Searching crystals of space group P6_3/mmc that contain oxygen for a target band gap

This section identifies which of 11 crystals of space group P6_3/mmc that contain oxygen has a band gap of 2.322 eV, within 0.070 eV. We calculated candidates one by one with PBEsol in the unnamed code.

We list below the formation energy of each candidate. The values come from earlier calculations.

| candidate | formation energy (eV/atom) |
|---|---|
| AlInO3 | -2.34 |
| BaPdO3 | -1.54 |
| Mg2ZnO3 | -2.27 |
| RbScO2 | -2.48 |
| SiO2 | -2.84 |
| LiLaO2 | -2.75 |
| LuAuO2 | -2.22 |
| YAgO2 | -2.31 |
| YAuO2 | -2.27 |
| YCuO2 | -2.41 |
| SrSnO3 | -2.00 |

The choice of candidates followed a trend from earlier results for crystals of space group P6_3/mmc that contain oxygen. In these, the band gap mostly falls as the formation energy rises.

For LiLaO2, the first candidate, the band gap is 3.092 eV.

The result exceeds the target. YCuO2, with its higher formation energy of -2.41 eV/atom, gives 2.641 eV.

The linear estimate for the formation energy is -2.17 eV/atom. Among those left, LuAuO2 is closest, at -2.22 eV/atom. Its value is 2.379 eV.

This crystal meets the target of 2.322 eV, and the search ends.